Calculations with PBEsol, performed in PySCF 2.15.1, are used to locate the number of layers at which MoSeS (P-3m1) has a band gap of 1.74 eV, within 0.06 eV. Before these calculations, the structures were relaxed with a different method, PBE+D3(BJ). Calculations are available only at the following settings: 1, 2, 3 and 5 layers.

An initial run is made at 5 layers, and it gives 0.60 eV. Since the first run already used an extreme setting and its result came out too low, there was no choice about the direction of the next step. That step was 3 layers, with a result of 0.67 eV.

The change was in the right sense but too small, and the search proceeds further, to 1 layer, where the result is 1.71 eV. The result falls within the tolerance, which concludes the search.